The target is a minimum direct gap of 3.9 eV, with a tolerance of 0.1 eV, among 10 crystals that contain lanthanum. Each candidate is calculated separately with PBEsol in VASP. Earlier calculations give the mean nearest-neighbour distance for every candidate, listed below.

| candidate | structure | mean nearest-neighbour distance (Å) |
|---|---|---|
| LaTiAlPbO6 | F-43m | 2.068 |
| LaAlO3 | P2_1/m | 1.910 |
| La3GeN3O2 | Fmm2 | 2.134 |
| LaH2F | P6/mmm | 2.347 |
| LaAlAsP | Pmm2 | 2.607 |
| KLaHf2O6 | Fm-3m | 2.212 |
| LaIn2BiO6 | R32 | 2.179 |
| CaLaScO4 | I4mm | 2.022 |
| RbLaSn2O6 | P4/mmm | 2.194 |
| LaYSe3 | Pnma | 2.821 |

The choice follows a trend seen in earlier results for crystals that contain lanthanum: those with a larger mean nearest-neighbour distance mostly have a smaller minimum direct gap.

The search begins with LaIn2BiO6, which gives 2.1 eV.

To bring the value up, the next candidate has a smaller mean nearest-neighbour distance: LaAlO3 (1.910 Å). The result is 4.3 eV.

Linearly, the last two results point to a mean nearest-neighbour distance near 1.959 Å. The next candidate is CaLaScO4, whose mean nearest-neighbour distance of 2.022 Å is nearest, and it gives 2.3 eV.

No hit this time. The computed values point to a mean nearest-neighbour distance between 1.910 Å and 2.022 Å for the crystal we are after, and no remaining candidate sits in that range. LaAlO3 came closest with 4.3 eV.